Among 13 crystals of space group Cm, we look for one with a maximum zone-centre phonon frequency without LO shift of 470.3 cm⁻¹ within 20.0 cm⁻¹. SevenNet-l3i5 calculations in SevenNet 0.13.0 handle one candidate after the other. The following table gives the known mean atomic mass for all candidates.

| candidate | mean atomic mass (u) |
|---|---|
| NiCuAgPd | 84.1 |
| MgZnAl4O8 | 23.3 |
| ZrHfPb2O6 | 78.0 |
| Al2GaBAs4 | 54.3 |
| Zn3CdO4 | 46.6 |
| ZnSiO3 | 28.3 |
| GdAlGa2O6 | 42.0 |
| ZrW3Si5 | 87.0 |
| Zn2CdNiO4 | 45.7 |
| CoNiRu2 | 79.9 |
| Al3BiO6 | 38.6 |
| ZrSnPb2O6 | 72.0 |
| ZrSi5Ge6 | 55.6 |

Among crystals of space group Cm, a higher mean atomic mass mostly goes with a lower maximum zone-centre phonon frequency without LO shift, according to earlier results. The search uses this to pick candidates.

The first candidate is Al3BiO6, with a maximum zone-centre phonon frequency without LO shift of 753.2 cm⁻¹. To bring the value down, the next candidate is ZrSnPb2O6, with a higher mean atomic mass of 72.0 u. It gives 657.6 cm⁻¹. Since the value is too high, we move to a higher mean atomic mass and calculate ZrW3Si5 (87.0 u), which yields 454.9 cm⁻¹. This crystal meets the target, and the search ends.